A wanted mean nearest-neighbour distance among crystals that contain tin

The search covers 12 crystals that contain tin. Goal: a mean nearest-neighbour distance of 3.1555 Å, within 0.0500 Å. Each candidate is run separately with PBE in the unnamed plane-wave code. Each candidate comes with a known mean atomic mass, as follows:

```
candidate,structure,mean atomic mass (u)
SnO2,P6_222,50.2
Lu3ScAu4Sn4,P-43m,152.7
TiSnS4,Imma,49.1
CoSnPF,P4/mmm,56.9
SiGeSn2O8,P2/m,38.8
In5Sn,R32,115.5
Cu3Ag3Sn2,P4mm,94.0
CuSnPF,P4/mmm,58.1
K2La2Zr3SnO12,I4mm,47.0
Na2SnCl6,Fm-3m,41.9
InAg2Sn,P-6m2,112.3
CuAu5Sn6,P-3m1,146.7
```

For crystals that contain tin, a higher mean atomic mass has mostly come with a larger mean nearest-neighbour distance in earlier results, and the choice uses this.

A first run on Cu3Ag3Sn2 returns a mean nearest-neighbour distance of 2.7758 Å.

Too low. A crystal with a higher mean atomic mass comes next: In5Sn, at 115.5 u. It gives 3.3382 Å.

Joining the last two results by a straight line points to a mean atomic mass of roughly 108.5 u. InAg2Sn lies nearest with 112.3 u and yields 2.9901 Å.

The search ends without a match. Judging by the results so far and the rule behind the search, the wanted crystal should have a mean atomic mass between 112.3 u and 115.5 u. None of the untried candidates falls in that range. The closest result was that of InAg2Sn, at 2.9901 Å.